At what strain along [1-100] under uniaxial stress does the effective hole mass of Cs3Bi2Br9 (P-3m1) reach 1.050 mₑ, to within 0.009 mₑ? This is answered with a series of PBEsol calculations in the unnamed plane-wave code. The permitted settings are fixed at 0, +1.5, +3 and +4.5 %, and no other values can be requested.

Starting at +3 % gives a value of 1.094 mₑ.

The value is above the target. With only one point, the direction is not yet known, so the next run is at 0 %, giving 1.229 mₑ.

The last two runs, joined by a straight line, point to about +4.0 %. Running at the nearest available setting, +4.5 %, gives 1.053 mₑ.

This meets the target of 1.050 mₑ within the tolerance, which concludes the search.